# Searching among crystals that contain phosphorus for a chosen Young's modulus

Suppose we need a crystal with a Young's modulus of 227.25 GPa, within 3.00 GPa, and we have 8 crystals that contain phosphorus to choose from. The Young's modulus is calculated with r2SCAN in GPAW 26.7.0, one candidate at a time. The table below lists the formation energy of all candidates, taken from calculations done earlier.

| candidate | structure | formation energy (eV/atom) |
|---|---|---|
| Rh2P | antifluorite | -0.801 |
| In3AsP2 | Imm2 | -0.388 |
| In4SbP3 | P-43m | -0.309 |
| NaLi2P | Heusler | -0.658 |
| In4AsP3 | Pm | -0.379 |
| AlP | NiAs type | -0.438 |
| AlP | zinc blende | -0.756 |
| In2CdSnAs2P2 | Fmm2 | -0.289 |

We can let earlier results guide the search. Among crystals that contain phosphorus, those with a higher formation energy have mostly shown a lower Young's modulus.

A first calculation for In2CdSnAs2P2 gives 78.35 GPa. This is too low, so we next try a crystal with a lower formation energy: AlP (zinc blende), whose formation energy is -0.756 eV/atom. It gives 130.10 GPa. That falls short of the target, so we move to a lower formation energy and calculate Rh2P (-0.801 eV/atom). The result is 225.72 GPa. With this result we have found the crystal we were after, and no further calculations are needed. In total, the search for 227.25 GPa took three runs.